## Finding a target surface energy among films with (11-20) faces

The question here is which of 9 films with (11-20) faces reaches a surface energy of 1.627 J/m², within 0.050 J/m². Candidates are calculated one after the other with r2SCAN, using VASP.

For each candidate, the mean nearest-neighbour distance is already known from previous calculations. These values are listed below.

```
candidate,crystal structure,film,mean nearest-neighbour distance (Å)
Al3CuPt(11-20),P3m1,8.4 Å,2.480
GaInAsN(11-20),P3m1,3.8 Å,2.031
ZrHfSe4(11-20),R-3m,4.9 Å,2.617
Cd2HgS3(11-20),P3m1,6.2 Å,2.492
Al2AsP(11-20),R3m,3.9 Å,2.315
InNi3Bi(11-20),P-6m2,6.4 Å,2.524
Hf2TiCN2(11-20),P3m1,9.5 Å,2.131
HfMoN2(11-20),P-6m2,3.6 Å,2.030
MgSe(11-20),wurtzite,6.3 Å,2.512
```

Among films with (11-20) faces, earlier results suggest that the surface energy mostly falls as the mean nearest-neighbour distance rises. The search uses this to choose the next candidate.

The search begins with GaInAsN(11-20), which gives 0.516 J/m². The last result is too low, so a crystal with a smaller mean nearest-neighbour distance is next: HfMoN2(11-20), whose mean nearest-neighbour distance is 2.030 Å. It gives 1.593 J/m². HfMoN2(11-20) meets the target with 1.593 J/m². The search took two runs.